## Co4NiSi10 (C2/m) and strain along [010] under uniaxial stress: a step-by-step search for a wanted volume per atom

This search asks which strain along [010] under uniaxial stress gives Co4NiSi10 (C2/m) a volume per atom of 13.121 Å³, with a tolerance of 0.007 Å³. The answer comes from a series of calculations with optB88-vdW in SIESTA 5.4.2. Only -3.6, -2.4, -1.2 and 0 % are available as settings for the runs, and any answer must be chosen from among them.

We begin with a first run at 0 %, which gives 13.178 Å³.

With a value that is too high, we can use what physics tells us to pick the next setting. In this case stretching a crystal usually gives it more volume, which points toward −1.2 %, and that setting gives 13.118 Å³.

The result lies within the tolerance, which means the search is finished. Reaching 13.121 Å³ took two runs.